The question is which pressure brings the band gap of Cu2ZnSnS4 (I-4) to 2.474 eV, within 0.020 eV. It is answered by r2SCAN0 calculations carried out with VASP. All structures used here had previously been relaxed with HSE06. Runs are available at 0, 4, 8 and 16 GPa and at no intermediate or further settings.

The first run, at 16 GPa, gives 2.803 eV. The first run used a setting at one end of the available range, and the result was too high. Only settings on one side are therefore left, and 8 GPa was run next. It gave 2.606 eV. A straight line through the last two runs reaches the target at about 2.6 GPa. The nearest available setting is 4 GPa, which gives 2.486 eV. This is within the tolerance, so the search ends after three runs.